In this example, the question is at which share of Nb replaced by V the lattice parameter a of Nb2O5 (C2/c) reaches 12.706 Å, within 0.005 Å. To answer it, we run calculations with PBEsol in the unnamed plane-wave code. Before you choose, check which settings are available. The calculations exist only for 0, 5, 8.33 and 12.5 %.

As a first run, we take 5 %. This gives 12.739 Å.

This value is above the target, and one point alone does not show the direction to move. A second run at 8.33 % gives 12.707 Å. That is within the tolerance of the target, so the search is finished.